Finding the biaxial strain in the (0001) plane at which AlGaBiSb (P3m1) reaches a target volume per atom

Find the biaxial strain in the (0001) plane at which AlGaBiSb (P3m1) has a volume per atom of 32.6 Å³, within 0.1 Å³. The runs use PET-OMat-S in UPET 0.3.1. Only the settings -1.5, -0.75, 0, +0.75 and +1.5 % can be used for runs.

Start at 0 %: the result is 31.9 Å³.

Because stretching a crystal usually gives it more volume, a result that is too low calls for +1.5 % next. It gives 32.6 Å³. This lies within the tolerance, so the search ends after two runs.